Using PET-OMAD-S in UPET, we calculate the Grüneisen parameter of 15 crystals of space group I4/mcm one by one until one comes within 0.040 of 0.925.

Earlier calculations give the shear modulus for each candidate:

```
candidate,shear modulus (GPa)
CsInSe2,11.19
Ta2Co,70.17
Hf2Si,77.38
Ta2Si,90.96
KInTe2,10.70
Al2Cu,35.32
KHF2,13.82
KInSe2,12.48
Zr2Fe,24.99
Hf2Ge,72.53
KAuF4,9.75
InTlTe2,12.92
Ta2Be,98.92
Mn2B,167.82
BaZrO3,73.78
```

Among crystals of space group I4/mcm, a higher shear modulus has mostly gone together with a larger Grüneisen parameter in earlier results, which helps guide the choice here. First up is Ta2Be, with a Grüneisen parameter of 1.629. That is too high, so we pick a crystal with a lower shear modulus next: KAuF4, whose shear modulus is 9.75 GPa. It gives 0.926. The result falls inside the tolerance, so this crystal is the one we were after.